The task is to find the pressure that brings the minimum direct gap of Sn3N4 (Fd-3m) to 0.960 eV, within 0.030 eV, with PBEsol calculations in GPAW. Calculations are available only at 0, 3, 6, 9 and 12 GPa.

The search starts at 12 GPa, which gives 1.087 eV.

The value from the first run, made at an extreme setting, exceeds the target. With the search thus confined to one side, 9 GPa follows and gives 0.962 eV.

This is close enough to the target, and two runs suffice.